**The mean nearest-neighbour distance of OsP2 (Pnnm) as a function of strain along [010] under uniaxial stress**

Calculations with PBE, done in CP2K, are used to find the strain along [010] under uniaxial stress at which the mean nearest-neighbour distance of OsP2 (Pnnm) comes to 2.302 Å, within a tolerance of 0.001 Å. For reference, the available settings are -0.8, 0, +0.8 and +1.6 %, and no others.

We begin at 0 %, which gives 2.294 Å.

It is known that stretching a crystal usually moves its atoms apart. With the current value too low, the next setting to try is +0.8 %, which yields 2.302 Å. That is close enough to the target of 2.302 Å, and the search stops here.